The biaxial strain in the (0001) plane at which the mean nearest-neighbour distance of InAgAsCl (P3m1) reaches 2.567 Å within 0.001 Å is sought. It is determined by r2SCAN calculations with the unnamed code. Results can be obtained at -2, -1, 0, +1 and +2 % and at no intermediate or additional settings.

At +1 %, a value of 2.561 Å is obtained. It is known that stretching a crystal usually moves its atoms apart. With the current value too low, +2 % was therefore chosen next, and 2.567 Å was obtained. Since the target is reached within the tolerance, the search is complete.